**Search over shear strain between [001] and [110] for a wanted mean nearest-neighbour distance of AlRu (CsCl type)**

What shear strain between [001] and [110] brings the mean nearest-neighbour distance of AlRu (CsCl type) to 2.56 Å, within 0.01 Å? This was settled by calculations with TM, using VASP. Only 0, +1.5, +3 and +4.5 % are available as settings for these runs.

A value of 2.58 Å was obtained from the first run, at 0 %.

Since the first run already used an extreme setting and its value came out too high, the search could only continue in one direction. The next run was made at +3 %, which gave 2.54 Å.

By a linear estimate through the last two runs, about +1.5 % would be needed. At +1.5 %, the nearest setting available, 2.56 Å was obtained.

This agrees with the target of 2.56 Å within the tolerance. In total, three runs were made.

For reference, the runs are collected in the table below, in order of execution.

| strain (%) | mean nearest-neighbour distance (Å) |
|---|---|
| 0 | 2.58 |
| 3 | 2.54 |
| 1.5 | 2.56 |